The question here is which of 14 crystals that contain zinc has a longitudinal speed of sound of 3.031 km/s, within 0.080 km/s. We calculate the longitudinal speed of sound one candidate at a time, with SevenNet-l3i5 in SevenNet.

The following table gives the mean atomic mass of each candidate, known before the search starts.

| candidate | structure | mean atomic mass (u) |
|---|---|---|
| MgZnCd2S4 | P3m1 | 55 |
| Zr3HfZn4O12 | R3 | 45 |
| RbKZn2F6 | P4/mmm | 37 |
| Zn4TeSe2S | P-42m | 72 |
| ZnSiO3 | Cm | 28 |
| MgZn2SeS2 | P3m1 | 50 |
| Mg2ZnCdO4 | P4mm | 36 |
| Zn3CdO4 | Amm2 | 47 |
| MgZnGeO4 | Imma | 32 |
| ZnO | P6_3mc | 41 |
| ZnHgTeSe | P3m1 | 118 |
| Mn2ZnCdO4 | P4/mmm | 44 |
| ZnCuSn2O4 | P4mm | 54 |
| Zn3CdSe2S2 | P3m1 | 66 |

For crystals that contain zinc, earlier calculations suggest that as mean atomic mass rises, longitudinal speed of sound tends to fall. The choice of the next candidate follows this trend.

To begin, we calculate MgZnGeO4 and obtain 7.196 km/s.

That is too high, so we move to a crystal with a higher mean atomic mass: Zn4TeSe2S, at 72 u. It gives 4.093 km/s.

The result is above the target. Next is ZnHgTeSe, whose mean atomic mass is higher at 118 u, and it comes out at 3.003 km/s.

ZnHgTeSe comes out at 3.003 km/s, close enough to 3.031 km/s. That completes the search in three runs.